Goal: a volume per atom of 14.40 Å³ ± 0.01 Å³ for TiCu (WC type), by varying the strain along [0001] under uniaxial stress. Calculations: PBE, VASP. Runs can be made at -2.4, -1.6, -0.8 and 0 % only.

First, at 0 %, the result is 14.51 Å³. The current value is too high. As stretching a crystal usually gives it more volume, −1.6 % is the setting to try next. It gives 14.43 Å³. The last two runs, joined by a straight line, point to about −2.20 %. At −2.4 %, the closest available, the result is 14.40 Å³. This is within the tolerance of the target, so the search ends.